This section searches 11 crystals that contain tantalum for a crystal with a transverse speed of sound of 1.6 km/s, to within 0.1 km/s. Each candidate in turn is calculated in UPET 0.3.1 with PET-OMat-S. The following table gives the mean atomic mass, known already, for all candidates.

```
candidate	structure	mean atomic mass (u)
TiTaPb2O6	Pmm2	73.92
TaNb7N8	P-6m2	58.96
TaNbW2Si5	Cm	86.88
Hf2TaC3	P-3m1	95.66
TaSi7C8	P3m1	29.60
ZrTaC	P3m1	94.73
Ta2Ag	CdI2 type	156.59
TaVN	P4/nmm	81.97
TaMoN	R3m	96.97
TaWN	P3m1	126.27
TiTaCoRu	P4mm	97.20
```

For crystals that contain tantalum, earlier results link a higher mean atomic mass to a lower transverse speed of sound in most cases. The choice of the next candidate follows this rule.

1. We begin with Hf2TaC3, which gives 3.7 km/s.
2. Being too high, the value points to a higher mean atomic mass. Accordingly, Ta2Ag (156.59 u) is calculated next, giving 1.6 km/s.

The crystal sought is therefore this one, found within the tolerance of the target after two runs.